### Search for the share of Ru replaced by Co that gives AlRu (CsCl type) a target bulk modulus

The question is at which share of Ru replaced by Co the bulk modulus of AlRu (CsCl type) reaches 201.42 GPa, within 2.00 GPa. Calculations with PBE in VASP 6.6.1 answer it. The set of accessible settings is limited to 0, 25, 50, 75 and 100 %.

The first setting is 50 %. It yields 190.68 GPa. The value is too low. A single run cannot show the direction. So a second run is made at 75 %, giving 185.28 GPa. By a straight line through the last two points, the target lies near 0 %. 0 % is the nearest setting available. It yields 204.31 GPa. Between 0 % and 50 % the result crosses the target. The run at 25 % falls in this interval. It yields 196.52 GPa. The search ends without a match. The target, 201.42 GPa, falls between the results for 0 % and 25 %. These two settings are adjacent. Neither lies within the tolerance. The best result is 204.31 GPa, obtained with 0 %. Interpolating linearly gives about 9 %.